**Biaxial strain in the (110) plane as a means of setting the minimum direct gap of GaCuS2 (I-42d)**

This entry records the search for the biaxial strain in the (110) plane at which the minimum direct gap of GaCuS2 (I-42d) reaches 2.273 eV, within 0.009 eV. Each run is an HSE06 calculation performed in VASP 6.6.1. Calculations are available only at the following settings: -3.6, -2.4, -1.2 and 0 %.

The first run, at 0 %, gives 2.202 eV.

At the extreme setting used first, the value was too low. This leaves only the settings on one side to be tried. The run at −1.2 % gives 2.268 eV. This meets the target: at −1.2 % the value is 2.268 eV, after two runs in total.